# Searching crystals of two elements for a given maximum atomic spin moment

The search covers 15 crystals of two elements. Target: a maximum atomic spin moment of 1.319 μB, within 0.100 μB. Each candidate is calculated in turn, with PW91 in VASP 6.6.1. Before these calculations, each structure was relaxed with PBE.

Each candidate has a density of states near the Fermi level from earlier calculations. These are listed below.

| candidate | DOS within 0.2 eV of the Fermi level (states/eV per atom) |
|---|---|
| CoIr (R-3m) | 1.5 |
| Fe4Co3 (R-3m) | 1.2 |
| FeCo (P2_1/m) | 0.9 |
| FeCo (C2/m) | 1.0 |
| FeB (Pnma) | 0.8 |
| Ti3Mo (Fm-3m) | 2.1 |
| FeCl2 (rutile) | 1.2 |
| Fe2Ni (I4/mmm) | 0.8 |
| FeAu7 (Im-3m) | 0.8 |
| CrAu4 (I4/m) | 0.5 |
| FeNi (R-3m) | 0.9 |
| Fe7Ni (Im-3m) | 1.1 |
| VAg3 (Cu3Au type) | 0.7 |
| CoRu (Cmmm) | 1.4 |
| MnCo (C2/m) | 1.7 |

Earlier results cover crystals of two elements. In these, the maximum atomic spin moment is mostly smaller where the density of states near the Fermi level is higher. The search uses this as a guide.

The first candidate is FeNi. Its maximum atomic spin moment comes out at 2.504 μB. Too high. CoIr, with a higher density of states near the Fermi level of 1.5 states/eV per atom, comes next. It yields 1.358 μB. This is the crystal sought. The search ends.